## Pressure as a control on the change in volume per atom of BN (wurtzite)

Using MACE-MPA-0 in MACE, we look for the pressure that brings the change in volume per atom of BN (wurtzite) to −1.184 %, allowing a tolerance of 0.080 %. It should be kept in mind that the calculations were restricted to 2.5, 5, 7.5 and 10 GPa.

Starting at 7.5 GPa, the result is −1.741 %.

That falls short of the target. To learn which way the value moves, a second run is made at 2.5 GPa, yielding −0.609 %.

Fitting a straight line to the last two results gives an estimate of about 5.0 GPa. The nearest available choice is 5 GPa, where the calculation returns −1.189 %.

That result is close enough to the target, so no further runs are needed. In total the search took three runs.